Using VASP 6.6.1 with rSCAN, we search for the pressure at which the lattice parameter a of Zr (bcc) equals 3.5539 Å to within 0.0010 Å. Keep in mind that runs are possible at 0, 0.5, 1 and 1.5 GPa and at no other settings.

A first run at 0 GPa gives a value of 3.5729 Å.

The result is too high. Physics helps with the next choice here: pressure usually shortens the lattice parameters. Following this, we move to 1 GPa, which gives 3.5596 Å.

A straight line through the last two runs reaches the target at about 1.43 GPa. The nearest setting available is 1.5 GPa, which gives 3.5534 Å.

The result is within the tolerance of the target value, so no further runs are needed. In total the search took three runs.